## Search among crystals that contain magnesium for a set Debye temperature

Which of these 9 crystals that contain magnesium has a Debye temperature of 443 K, within 10 K? We calculate the Debye temperature one candidate at a time, using PBE in SIESTA.

Mean nearest-neighbour distance for each candidate, known from earlier calculations:

```
candidate              mean nearest-neighbour distance (Å)
LaMg (CsCl type)                                      3.43
LuMgHg2 (Heusler)                                     3.02
MgZnAl4Se8 (F-43m)                                    2.56
Mg3Bi (Cu3Au type)                                    3.27
Mg2SiSnO6 (R3)                                        1.91
MgZnO2 (P3m1)                                         2.00
MgCd2Te3 (I-4m2)                                      2.85
LiMgSn (half-Heusler)                                 2.81
Mg3In (Cu3Au type)                                    3.19
```

For crystals that contain magnesium, earlier results show a trend: those with a larger mean nearest-neighbour distance mostly have a lower Debye temperature. The search uses this.

Start: MgZnAl4Se8, with a Debye temperature of 305 K. Below target. Next candidate: MgZnO2, whose mean nearest-neighbour distance is smaller at 2.00 Å. Result: 448 K. The target was 443 K. This crystal meets it, so the search stops.